**SiC2 (P3m1): finding the share of C replaced by Ga that gives the wanted distance to the site's neighbours**

At what share of C replaced by Ga does the distance to the site's neighbours of SiC2 (P3m1) come to 1.525 Å within 0.030 Å? I determined this with PBEsol calculations in GPAW. The available runs cover 0, 2.78, 6.25 and 25 % and nothing in between.

Starting at 6.25 %, I obtain 1.896 Å. The result lies above the target. I do not yet know which way to go, so I try 2.78 %, which gives 1.880 Å. Right direction, but not far enough. At 0 % the result is 1.532 Å. This result meets the target within the tolerance, and three runs were enough.